Which of 14 crystals that contain bismuth has an effective hole mass of 1.136 mₑ, within 0.070 mₑ? We calculate the effective hole mass for one candidate at a time, with PBE in CP2K. The structures used here come from an earlier relaxation with PBEsol.

Earlier calculations give the minimum direct gap of each candidate. The table below lists them.

```json
[
  {"candidate": "LaSc2BiO6", "structure": "R3", "minimum direct gap (eV)": 2.954},
  {"candidate": "TaPb2BiO6", "structure": "Pmm2", "minimum direct gap (eV)": 1.619},
  {"candidate": "KTi2BiO6", "structure": "Amm2", "minimum direct gap (eV)": 2.840},
  {"candidate": "ScAl2BiO6", "structure": "R3", "minimum direct gap (eV)": 2.865},
  {"candidate": "ZrWBi2O8", "structure": "C2", "minimum direct gap (eV)": 2.166},
  {"candidate": "SrCaMg4Bi4", "structure": "P2/m", "minimum direct gap (eV)": 0.587},
  {"candidate": "HfPbBi2O6", "structure": "Pmm2", "minimum direct gap (eV)": 1.105},
  {"candidate": "KLaNbBiO6", "structure": "F-43m", "minimum direct gap (eV)": 1.657},
  {"candidate": "ZrPbBi2O6", "structure": "Pmm2", "minimum direct gap (eV)": 1.134},
  {"candidate": "KHf2BiO6", "structure": "Amm2", "minimum direct gap (eV)": 3.963},
  {"candidate": "SnPbBi2O6", "structure": "Pmm2", "minimum direct gap (eV)": 1.093},
  {"candidate": "Li2VBiO6", "structure": "R3", "minimum direct gap (eV)": 1.429},
  {"candidate": "ZnCdBi4Se8", "structure": "C2", "minimum direct gap (eV)": 0.357},
  {"candidate": "Cs3Bi7Se12", "structure": "Cm", "minimum direct gap (eV)": 0.596}
]
```

Earlier results for crystals that contain bismuth show a pattern. Those with a larger minimum direct gap mostly have a larger effective hole mass. We use this to choose the next candidate. We start with SrCaMg4Bi4. The result is 0.106 mₑ. Too low. We need a larger minimum direct gap, so we take ZrPbBi2O6 (1.134 eV). It gives 1.128 mₑ. This is the crystal we want. It took two runs to find it.